### Tuning the minimum direct gap of HfTiO4 (Pmmm) by biaxial strain in the (001) plane

The question is at which biaxial strain in the (001) plane the minimum direct gap of HfTiO4 (Pmmm) reaches 2.228 eV, within 0.009 eV. I answer it with r2SCAN calculations in VASP. Only the following settings can be run: -2, -1, 0, +1 and +2 %.

At −2 % the result is 2.344 eV. The first run was at the end of the setting range, and its value was too high. With only one direction left, I moved to −1 %, which gave 2.317 eV.

From the last two runs, a linear estimate points to about +2.3 %, so I chose +2 % as the nearest available setting. It gives 2.204 eV. The straight line through the last two results meets the target at about +1.4 %. At +1 %, the closest setting, the result is 2.247 eV. Conclusion: no available setting gives 2.228 eV within tolerance. The results for +1 % and +2 %, which sit next to each other, fall on either side of it. +1 % comes closest with 2.247 eV. Interpolating linearly between the two, I expect the target at about +1.4 %.

I list the runs here in the sequence in which I carried them out.

| strain (%) | minimum direct gap (eV) |
|---|---|
| −2 | 2.344 |
| −1 | 2.317 |
| 2 | 2.204 |
| 1 | 2.247 |